In this example, runs with PBEsol in Quantum ESPRESSO are made at different settings of pressure until the lattice parameter c of FePt3 (P4/mmm) lies within 0.0010 Å of 3.7962 Å. The setting can take only the values 0, 1.5, 3, 4.5 and 6 GPa, and each run uses one of these.

We begin at 0 GPa, which yields 3.8218 Å. So far the value is too high. It is known that pressure usually shortens the lattice parameters. The search therefore moves to 3 GPa, with the result 3.8079 Å. From a linear estimate based on the last two runs, the target should be reached at roughly 5.5 GPa. The nearest available setting is 6 GPa, so the next run is made there. It gives 3.7956 Å. This is within the tolerance, so the search ends.